**Searching over the strain along [100] under uniaxial stress for a wanted minimum direct gap of Si3Ge3N8 (Imm2)**

We vary the strain along [100] under uniaxial stress for Si3Ge3N8 (Imm2). The goal is a minimum direct gap of 3.363 eV, within 0.020 eV. The calculations use HSE06@PBE in GPAW. The structures used here come from an earlier relaxation with PBE. Settings in between cannot be run. The allowed settings are -4.5, -3, -1.5 and 0 %.

We start at 0 %. The result is 3.263 eV.

The first run sits at one end of the available settings. Its value is too low. Settings on one side remain to be tried. Next comes -3 %, with a result of 3.461 eV.

Draw a straight line through the last two results. It meets the target near -1.5 %. The closest setting we can use is -1.5 %, which gives 3.356 eV.

The result agrees with 3.363 eV within the tolerance. The search ends after three runs.